A search over the shear strain between [11-20] and [1-100] for a target mean nearest-neighbour distance of GaBSbN (P3m1)

The task is to find the shear strain between [11-20] and [1-100] that brings the mean nearest-neighbour distance of GaBSbN (P3m1) to 1.8494 Å, within 0.0005 Å. Each run is a calculation with PBEsol in VASP. The choice of setting is limited. A run can be made at 0, +1.8, +3.6 and +5.4 % only.

The search starts at 0 %, which gives 1.8557 Å. The value from the first run is too high. That run used the outermost setting, so nothing lies further in that direction. We therefore turn to +3.6 %, and obtain 1.8491 Å.

This is within the tolerance. No further run is needed. An interpolation between the runs places the exact value of 1.8494 Å at about +3.44 %.